# Tuning the mean nearest-neighbour distance of Fe2CoNi (I-4m2) by strain along [110] under uniaxial stress

For Fe2CoNi (I-4m2), the strain along [110] under uniaxial stress is varied until the mean nearest-neighbour distance is within 0.0020 Å of 2.4988 Å. The runs use PET-OMat-S in UPET. Results can be obtained for -2.4, -1.2, 0, +1.2 and +2.4 %, and for no setting in between or beyond.

The search begins at 0 %, which gives 2.4906 Å. The next run uses +1.2 % and gives 2.4932 Å. It was chosen because the value so far is too low and stretching a crystal usually moves its atoms apart. A linear estimate based on the last two runs gives roughly +3.8 %. The next run uses +2.4 %, nearest to that, and yields 2.4974 Å. With this result the target of 2.4988 Å is met within the tolerance, after three runs in total.